**Selecting from crystals with the cubic perovskite structure by refractive index at 589 nm with excitons**

Among 9 crystals with the cubic perovskite structure, a crystal with a refractive index at 589 nm with excitons of 2.23, within 0.01, was sought. Candidates were calculated one after another with HSE06+BSE in VASP. These calculations were based on structures that had earlier been relaxed with HSE06.

Each candidate's mean atomic mass was available in advance and is shown in the table below.

```
candidate  mean atomic mass (u)
SrSiO3                    32.74
LaAlO3                    42.78
YGaO3                     41.33
LuGaO3                    58.54
BaZrO3                    55.31
LuAlO3                    49.99
LaGaO3                    51.33
CaSiO3                    23.23
BaSnO3                    60.81
```

In selecting candidates, I relied on the trend found earlier for crystals with the cubic perovskite structure: those with a higher mean atomic mass mostly showed a higher refractive index at 589 nm with excitons. For the first candidate, LuGaO3, the calculation gave a refractive index at 589 nm with excitons of 2.26. This was too high, so a crystal with a lower mean atomic mass was tried next: BaZrO3, with a mean atomic mass of 55.31 u. It gave 2.24. This crystal met the target within the tolerance, which concluded the search after two runs.